## Finding the biaxial strain in the (100) plane that gives ScAl3O6 (Cm) a chosen mean nearest-neighbour distance

The aim here is to find the biaxial strain in the (100) plane at which the mean nearest-neighbour distance of ScAl3O6 (Cm) reaches 1.828 Å, to within 0.001 Å. This was done with calculations using PBEsol in GPAW 26.7.0. For this part of the report, the only settings that could be modelled were 0, +1.2, +2.4 and +3.6 %.

At +3.6 %, the first calculation gives 1.839 Å. It is known that stretching a crystal usually moves its atoms apart. As the result up to this point was too high, this pointed towards +2.4 %, which gave 1.834 Å. A straight line through the last two runs reaches the target at about +1.0 %. The nearest available setting is +1.2 %, which gives 1.827 Å. As this falls within the tolerance, no further runs were needed.

The following table brings together all of the runs, listed in the order they were completed.

```
strain (%)  mean nearest-neighbour distance (Å)
3.6                                       1.839
2.4                                       1.834
1.2                                       1.827
```